We now ask which of 11 crystals that contain aluminium has a band gap of 1.5 eV, within 0.1 eV, calculating the band gap for one candidate at a time with PBE in Quantum ESPRESSO 7.5. The geometries entering these calculations come from a prior relaxation with PBEsol. We already know the mean atomic mass of all the candidates, and it is given in the following table.

| candidate | mean atomic mass (u) |
|---|---|
| HfAl (WC type) | 102.7 |
| AlGa3Bi4 (P-43m) | 134.0 |
| Sc2Al2InN5 (Imm2) | 32.9 |
| Al6P5N (P31m) | 27.6 |
| AlCo2AgO4 (C2/m) | 39.6 |
| AlGaInN3 (Cm) | 42.3 |
| AlCuS2 (I-42d) | 38.7 |
| YScAl2N4 (R-3m) | 30.5 |
| Al2BN3 (P-3m1) | 17.8 |
| Al3NiCu (P3m1) | 40.6 |
| AlGaAsP (Pm) | 50.7 |

Our choice is guided by earlier results for crystals that contain aluminium, in which a higher mean atomic mass mostly went along with a smaller band gap.

The first candidate is AlGa3Bi4, and the calculation gives a band gap of 0.0 eV.

To raise the result, a candidate with a lower mean atomic mass is selected: AlGaAsP (50.7 u), giving 1.2 eV.

If we draw a straight line through the last two results, the target falls at a mean atomic mass of roughly 29.9 u. The closest remaining candidate is YScAl2N4, at 30.5 u, which yields 0.6 eV.

The result for YScAl2N4 moved away from the target, against the rule of thumb, so the mean atomic mass is evidently not all that counts. We nevertheless continue the search. Since the value is too low, the search turns to a lower mean atomic mass, choosing Al2BN3 (17.8 u). It gives 2.9 eV.

By a linear estimate from the last two results, the target should lie at a mean atomic mass of about 25.5 u. The candidate left that comes nearest is Al6P5N, with 27.6 u, and its result is 1.5 eV.

Since this is within the tolerance of the target, this crystal is the one we were looking for.